## Identification of a crystal with a specified band gap among crystals of space group Pnma that contain sulfur

For 8 crystals of space group Pnma that contain sulfur, the task is to find one whose band gap equals 0.7 eV within 0.1 eV, by calculating the band gap of single candidates in Quantum ESPRESSO with rev-vdW-DF2.

For each candidate, the volume per atom has been obtained in earlier calculations. These values are listed here.

```json
[
  {"candidate": "Sn2S3", "volume per atom (Å³)": 23.6},
  {"candidate": "SbSI", "volume per atom (Å³)": 30.1},
  {"candidate": "BiSCl", "volume per atom (Å³)": 25.9},
  {"candidate": "BiSBr", "volume per atom (Å³)": 27.6},
  {"candidate": "Sb2S3", "volume per atom (Å³)": 24.5},
  {"candidate": "BiSI", "volume per atom (Å³)": 30.9},
  {"candidate": "P2S3", "volume per atom (Å³)": 20.1},
  {"candidate": "MoS3", "volume per atom (Å³)": 24.0}
]
```

In earlier results for crystals of space group Pnma that contain sulfur, the volume per atom and the band gap mostly rise together: a larger volume per atom goes with a larger band gap. This trend is used in selecting the next candidate.

A first calculation for BiSI gave a band gap of 1.7 eV. Since the value was above the target, Sb2S3 was tried next, with a smaller volume per atom of 24.5 Å³. The result was 1.2 eV. To bring the value down, the search moved to a smaller volume per atom: P2S3, with 20.1 Å³, gave 0.7 eV. The value falls within the tolerance, so the search was stopped at this crystal.